# Shear strain between [001] and [110] needed for a given mean nearest-neighbour distance in ZnS (zinc blende)

Runs with PBEsol in GPAW are used to find the shear strain between [001] and [110] at which ZnS (zinc blende) reaches a mean nearest-neighbour distance of 2.3073 Å. A deviation of up to 0.0008 Å is accepted. Calculations can be done for 0, +2.25, +4.5 and +6.75 % and for no other setting.

A run at 0 % comes first. It gives 2.3187 Å. The first run at an extreme setting gave a value that was too high. This leaves settings on one side only. We therefore try +4.5 %. The result is 2.3073 Å. The result lies within the tolerance. No further runs are needed.